## Finding the pressure at which Rh3Pb2Se2 (R-3m) reaches a target volume per atom

The task is to find the pressure at which Rh3Pb2Se2 (R-3m) has a volume per atom of 19.6 Å³, to within 0.1 Å³. Calculations with SevenNet-0, performed in SevenNet 0.13.0, provide the answer. Each run must use one of the following settings: 0, 2, 4 and 8 GPa.

A first calculation is made at 0 GPa. The result is 20.5 Å³. It is known that pressure lowers the volume per atom. With the present value too high, the search therefore continues with 4 GPa, and the result is 19.6 Å³. Since this is within the tolerance, the search is complete.